The aim of this search is to find the share of S replaced by Se at which the volume per atom of ZnS (zinc blende) reaches 20.3 Å³, within 0.2 Å³. Each run is a PET-MAD-S 1.6 calculation in UPET 0.3.1. Calculations are possible at 0, 25, 50 and 100 %. Settings in between these values are not covered.

Starting at 0 %, the calculation returns 19.6 Å³. Because the first run was made at an extreme setting and came out too low, every remaining choice lies on one side of it. The workflow therefore moves to 25 %, and this run returns 20.4 Å³. With this result inside the tolerance, the workflow stops, having used two runs in total. An interpolation between the runs puts the point of exactly 20.3 Å³ at about 21.9 %.